## Pressure as a control on the minimum optical phonon frequency of Ti (hcp)

For Ti (hcp), we search for the pressure that yields a minimum optical phonon frequency of 123.54 cm⁻¹ within 0.50 cm⁻¹, running PBEsol calculations in the unnamed code. Only the settings 0, 3, 6, 9 and 12 GPa enter the calculations, so the answer must come from among them.

Starting at 0 GPa, we find 127.83 cm⁻¹. With the first run at the edge of the range and its value too high, every remaining candidate lies on one side. The search turns to 3 GPa and obtains 125.90 cm⁻¹. Drawing a straight line through the two latest results puts the target near 6.7 GPa. At 6 GPa, the closest setting on offer, the result is 123.60 cm⁻¹. This meets the target of 123.54 cm⁻¹ within the tolerance, so no further runs are needed.

The table below lists every run described above, in the order in which it was made.

```
pressure (GPa),min. optical phonon at Γ (cm⁻¹)
0,127.83
3,125.90
6,123.60
```